At which biaxial strain in the (001) plane does the mean nearest-neighbour distance of In3P2N (Pm) reach 2.348 Å, within 0.001 Å? We answer this with PET-OMat-S calculations in UPET 0.3.1. In this exercise, calculations are limited to -2.4, -1.6, -0.8 and 0 %.

At 0 %, the first calculation gives 2.350 Å. At this point the result is too high, and stretching a crystal usually moves its atoms apart. The search therefore continues with -1.6 %, which yields 2.337 Å. We know the target lies between the results at -1.6 % and 0 %. So we calculate at -0.8 %, between these two, and obtain 2.344 Å. Between -0.8 % and 0 % there is no other setting to try, and the target of 2.348 Å falls between their results. Neither result is within the tolerance. We report 0 % as the closest, with 2.350 Å, and note that a straight line between the two results crosses 2.348 Å at about -0.27 %.